Which biaxial strain in the (110) plane gives CoO (rock salt) a strain normal to the plane of 3.6 %, to a tolerance of 0.4 %? Runs with SOGGA in VASP settle the question. Calculations are available at the following settings only: -1.6, -0.8, +0.8 and +1.6 %.

The first calculation, at +0.8 %, yields -2.1 %.

Given that a crystal that is stretched in a plane usually gets thinner across it, a value that is too low points towards -1.6 %. The run at that setting gives 3.6 %. This falls within the tolerance of the target, so the search ends.